Which of 10 crystals of four elements has a minimum direct gap of 1.918 eV, within 0.200 eV? The minimum direct gap is calculated with HSEsol in the unnamed code, one candidate at a time. Before these calculations, the structures had been relaxed with another method, PBE. For every candidate, the mean atomic mass is already available:

| candidate | structure | mean atomic mass (u) |
|---|---|---|
| Sc2AlGaO6 | R3 | 28.3 |
| K4NbSbO6 | P3 | 38.9 |
| ZnAlInO4 | R3m | 38.7 |
| Mg2ZnCdO4 | Cm | 36.3 |
| CsScMo2O8 | P-3m1 | 41.5 |
| AlGa2In3P6 | Cm | 58.1 |
| AlGa2In3N6 | Cm | 49.6 |
| CaSnB2O6 | R-3 | 27.6 |
| SnPb4Te2Se3 | R3m | 144.0 |
| MgSc2PbO6 | P-6m2 | 41.7 |

For crystals of four elements, the mean atomic mass and the minimum direct gap mostly move in opposite directions in earlier results, with a higher mean atomic mass going with a smaller minimum direct gap. The choice below follows this.

1. The first candidate is ZnAlInO4, with a minimum direct gap of 3.369 eV.
2. Too high. A higher mean atomic mass is needed, so AlGa2In3P6 (58.1 u) is next, giving 1.541 eV.
3. The last two results, joined by a straight line, point to a mean atomic mass of about 54.1 u. Of those left, AlGa2In3N6 with 49.6 u is nearest. It yields 1.577 eV.
4. Too low. A lower mean atomic mass is needed, so MgSc2PbO6 (41.7 u) is next, giving 1.916 eV.

This crystal matches the target of 1.918 eV within the tolerance, so it is the one we were looking for.